**Reaching a target bulk modulus in AlN (wurtzite) by adjusting the pressure**

For AlN (wurtzite), the aim is a bulk modulus of 239.65 GPa, within 4.00 GPa. The pressure is varied, and each setting is calculated with PET-OMAD-S in UPET. No settings other than 0, 5, 10, 15 and 20 GPa can be run.

The first setting tried is 0 GPa. It gives 192.96 GPa.

The first run used an extreme setting, and its value was too low. Only settings on one side therefore remain. The next run uses 10 GPa. It gives 239.36 GPa.

The target of 239.65 GPa is thus met within the tolerance. The search ends after two runs.